Runs with PET-OMat-S in UPET were carried out on TaNbMo2P4 (Imm2) to find the biaxial strain in the (100) plane that gives a volume per atom of 15.52 Å³, within 0.03 Å³. The choice of setting is confined to -1.6, -0.8, 0, +0.8 and +1.6 %, as runs cannot be performed anywhere else.

A first run was made at 0 %, giving 15.24 Å³.

The value obtained so far is too low. Since stretching a crystal usually gives it more volume, the next run is made with +1.6 %, which gives 15.52 Å³.

A value of 15.52 Å³, obtained at +1.6 %, meets the target of 15.52 Å³, so no further runs were needed after two runs.